We determine the isotropic strain at which the pressure of Cu3SbSe4 (I-42m) reaches −4.6 GPa within 0.2 GPa, using PBEsol calculations in the unnamed plane-wave code. Calculations are available only at the following settings: +0.75, +1.5, +2.25 and +3 %.

The first setting, +2.25 %, yields −3.9 GPa. The current value is too high. Since compressing the lattice raises the pressure, the next run uses +3 % and gives −5.0 GPa. No setting meets the tolerance. The target of −4.6 GPa lies between the results for +2.25 % and +3 %, which are neighbouring settings, but neither result is close enough. The closest is +3 %, at −5.0 GPa. Linear interpolation between the two places the target at about +2.73 %.